## Screening of crystals that contain sulfur for a given minimum direct gap

The aim was to find which of 11 crystals that contain sulfur has a minimum direct gap of 1.57 eV, within 0.10 eV. Candidates were calculated one after another using PBE0 in VASP 6.6.1. The crystal structures had been relaxed beforehand with a different method, r2SCAN. The candidates and their known mean atomic mass are listed below.

<table>
<tr><th>candidate</th><th>mean atomic mass (u)</th></tr>
<tr><td>ZnHg3SeS3 (Pm)</td><td>105.29</td></tr>
<tr><td>Hg4Te2SeS (P3m1)</td><td>146.07</td></tr>
<tr><td>NaAgH2S2 (Pm)</td><td>32.83</td></tr>
<tr><td>GaInCu2S4 (I-42m)</td><td>54.98</td></tr>
<tr><td>GeSnSeS3 (Ima2)</td><td>61.08</td></tr>
<tr><td>MgAg2SnS4 (Ama2)</td><td>60.87</td></tr>
<tr><td>In4SeSO4 (P-6m2)</td><td>63.43</td></tr>
<tr><td>ScAg2SbS4 (P2/m)</td><td>63.84</td></tr>
<tr><td>Mg4CdS5 (R3m)</td><td>36.99</td></tr>
<tr><td>Nb2S5 (C2/c)</td><td>49.44</td></tr>
<tr><td>Zn3Cd3Te4S2 (Pm)</td><td>92.32</td></tr>
</table>

In earlier results for crystals that contain sulfur, crystals whose mean atomic mass is higher mostly have a smaller minimum direct gap. We rely on this trend when selecting candidates. For the first candidate, Zn3Cd3Te4S2, the minimum direct gap came out as 1.82 eV. To lower the result, the next candidate needed a higher mean atomic mass. ZnHg3SeS3, with 105.29 u, gave 1.60 eV. It is therefore the crystal that was looked for. The search required two runs.